**Search among crystals that contain zinc for a set band gap**

Using Quantum ESPRESSO with r2SCAN, candidates among 11 crystals that contain zinc are calculated one by one until one has a band gap of 1.14 eV, within 0.20 eV. Geometries come from an earlier relaxation with PBEsol.

Candidates with their known mean atomic mass:

| candidate | structure | mean atomic mass (u) |
|---|---|---|
| YZn | CsCl type | 77.1 |
| HfZnN2 | I4_1/amd | 68.0 |
| MgZnO2 | R-3m | 30.4 |
| SrZnO2 | Pnma | 46.2 |
| Zn3Cu2O5 | R3m | 40.3 |
| MgZnSi2O6 | Cm | 24.2 |
| Ba2ZnWO6 | Fm-3m | 62.0 |
| Sc2ZnSiO6 | P2_1/c | 27.9 |
| ZnSiO3 | Cm | 28.3 |
| V2ZnO6 | C2 | 29.3 |
| K2Zn2O3 | P2_1/c | 36.7 |

Among crystals that contain zinc, a higher mean atomic mass mostly goes with a smaller band gap, according to earlier results. The choice follows this.

Beginning with MgZnO2 gives 3.34 eV. The result is above target. Next comes Ba2ZnWO6, whose mean atomic mass is higher at 62.0 u, and it gives 3.07 eV. Since the value is too high, a crystal with a higher mean atomic mass is chosen next. This is YZn, with 77.1 u, and it gives 0.00 eV. Drawing a straight line through the two latest points gives a mean atomic mass of roughly 71.5 u. HfZnN2, with 68.0 u, is nearest and yields 1.17 eV. That matches. Search done after four runs.